Search among sheets that contain antimony for a prescribed ionisation energy

Calculations with SCAN in VASP 6.6.1 were performed for one candidate at a time, to identify which of 11 sheets that contain antimony has an ionisation energy of 6.894 eV within 0.060 eV. Structural relaxation was carried out beforehand with PBE+D3(BJ).

Values of the band gap from earlier calculations are collected below for all candidates.

| candidate | form | band gap (eV) |
|---|---|---|
| Sb2S3 | 2 layers | 1.2 |
| BiSbTeSe2 | single layer | 1.0 |
| BiSbTe2Se | 2 layers | 0.5 |
| MnBiSbTe4 | single layer | 0.6 |
| Sb6Te8S | 2 layers | 0.5 |
| Sb2Se3 | 2 layers | 0.9 |
| Sb4Te3Se3 | 2 layers | 0.3 |
| BiSbTe3 | single layer | 0.9 |
| AgSbBr4 | 3 layers | 1.6 |
| Bi2Sb2Te3S3 | 2 layers | 0.5 |
| SbBr3 | 2 layers | 2.6 |

The choice of candidates relied on earlier results for sheets that contain antimony, in which the ionisation energy is mostly higher where the band gap is larger.

The calculation for Sb4Te3Se3, taken first, yields 4.983 eV. To raise the result, a candidate with a larger band gap was selected: SbBr3, with 2.6 eV. It gives 6.879 eV. This crystal is the one sought, and the search ends after two runs.